Among 11 crystals of space group P3m1, the one sought has a density of 7.47 g/cm³, allowing 0.20 g/cm³. Its density is obtained candidate by candidate with PBEsol in VASP. The mean atomic mass of each candidate is already known:

| candidate | mean atomic mass (u) |
|---|---|
| Al6CoIr3 | 80 |
| MgZnAsF | 46 |
| HfTa4NbC6 | 89 |
| MnCdSe2 | 81 |
| AuBiS2 | 118 |
| NaSbTe2 | 100 |
| Al4Ni3Cu2Pt | 61 |
| GePb2Se3 | 121 |
| CuAgSnBi | 125 |
| Ga3InAs2N2 | 63 |
| AlGa2As3 | 65 |

In earlier results for crystals of space group P3m1, crystals whose mean atomic mass is higher mostly had a higher density. The search follows this rule within the family.

Starting with NaSbTe2 gives 4.36 g/cm³.

Since the result falls short of the target, CuAgSnBi follows, its mean atomic mass being higher at 125 u. The result is 9.54 g/cm³.

From a linear estimate the target lies near a mean atomic mass of 115 u. Among the candidates left, AuBiS2 at 118 u is closest. It returns 7.50 g/cm³.

Here the crystal that was looked for is found, and no further candidates are needed.